Among 9 crystals of three elements, a crystal with an elastic constant C11 of 105.6 GPa (tolerance 10.0 GPa) is sought. Each candidate is calculated separately with SevenNet-l3i5 in SevenNet.

The candidates and their volume per atom, as obtained in earlier calculations:

| candidate | volume per atom (Å³) |
|---|---|
| MnFePt6 (Fm-3m) | 15.076 |
| AlAuO2 (R-3m) | 11.186 |
| ZrSnSe3 (R3m) | 30.840 |
| SrPbF4 (R-3m) | 17.367 |
| La3AlO6 (R32) | 15.645 |
| MgAgF3 (cubic perovskite) | 12.671 |
| TiSnO2 (R-3m) | 17.013 |
| TaNbC2 (P4/mmm) | 11.335 |
| KInSe2 (R-3m) | 28.174 |

Among crystals of three elements, a larger volume per atom has mostly gone with a lower elastic constant C11 in earlier results. The next candidate is chosen on this basis.

Starting with MnFePt6, the calculation yields an elastic constant C11 of 326.5 GPa. The value is too high. KInSe2, with its larger volume per atom of 28.174 Å³, is calculated next and yields 57.0 GPa. To raise the result, SrPbF4 is chosen, whose volume per atom is smaller (17.367 Å³). Its value is 102.5 GPa. This is the crystal that was looked for. No further candidates are examined.